Uniaxial stress of WMo2S6 (P3m1) as a function of strain along [11-20] under uniaxial stress

At which strain along [11-20] under uniaxial stress does the uniaxial stress of WMo2S6 (P3m1) reach 2.8 GPa, within 0.4 GPa? Calculations with PBE+D3(BJ) in VASP 6.6.1 answer this. The choice of setting is limited to -2, -1, +1 and +2 %.

The calculation at -2 % comes first. It gives -4.9 GPa. At this point the value is too low. The next setting follows from a known fact: more stretching needs more tensile stress. So we take -1 %. This gives -2.3 GPa. The last two runs give a straight line. It reaches the target at about +1.0 %. We run at +1 %, the nearest setting, and get 2.1 GPa. The last step went the right way, but not far enough. The next run is at +2 %, further on. It gives 4.1 GPa. Settings +1 % and +2 % are neighbours. The target 2.8 GPa lies between their results. Neither result is close enough. +1 % comes closest, with 2.1 GPa. On a straight line between the two, the target is reached at about +1.3 %.